The band gap of SiGeSn2O8 (P2/m) is to reach 1.55 eV, within 0.03 eV, by choice of the biaxial strain in the (001) plane. Runs use MS2 in GPAW. Geometries come from a prior relaxation with PBEsol. Runs are possible only at the following settings: 0, +1.5, +3 and +4.5 %.

Starting at 0 % gives 1.86 eV. The result of the first run, made at an end of the range, is too high. Only settings on one side are left, and +1.5 % comes next, giving 1.70 eV. A straight line through the last two runs reaches the target at about +2.9 %. The nearest available setting, +3 %, gives 1.54 eV. This meets the target within the tolerance. The search ends after three runs.